The question is which biaxial strain in the (010) plane brings the mean nearest-neighbour distance of WMo3 (C2/m) to 2.7262 Å, within 0.0020 Å. Calculations with PET-OMat-S in UPET answer it. Runs are possible only at -1.5, -1, -0.5 and 0 %.

The first run, at 0 %, gives 2.7412 Å. The value so far is too high. It is known that stretching a crystal usually moves its atoms apart. This points to -1 %. The run there gave 2.7129 Å. The linear estimate from the last two runs is about -0.53 %. The closest setting on offer is -0.5 %. The result is 2.7269 Å. This is within the tolerance. The search ends.